The target is an effective hole mass of 0.537 mₑ, within 0.060 mₑ. The candidates are 11 crystals that contain germanium. Each run uses mBJ in VASP on one candidate. Before these calculations, all structures were relaxed with PBEsol.

Earlier calculations give the band gap for every candidate. They are listed below.

\begin{tabular}{lrr}
\hline
candidate & structure & band gap (eV) \\
\hline
Hf2SiGeO8 & Cmm2 & 4.72 \\
HfGe3O8 & C2/m & 3.81 \\
ZrSiGeN4 & Cm & 1.17 \\
GeTeO4 & Cmmm & 1.20 \\
CdGeN2 & R-3m & 1.32 \\
Ge2As2O & Cmc2\_1 & 1.04 \\
Zn2GeO4 & spinel & 3.51 \\
Si2GeSn3N8 & Imm2 & 1.91 \\
SiGeSn2O8 & Pmmm & 2.89 \\
ZrGe3O8 & C2/m & 3.71 \\
MgGeSeS & R3m & 1.33 \\
\hline
\end{tabular}

For crystals that contain germanium, earlier results link band gap and effective hole mass. A higher value of one mostly comes with a higher value of the other. The choice of candidates follows this. A first calculation for HfGe3O8 yields an effective hole mass of 1.775 mₑ. The target is lower than this. A smaller band gap is needed. MgGeSeS, with 1.33 eV, yields 0.735 mₑ. The result is too high. So the search turns to a smaller band gap. The choice is Ge2As2O, at 1.04 eV. Its result is 0.509 mₑ. The result matches the target of 0.537 mₑ within the tolerance. The search ends with this crystal.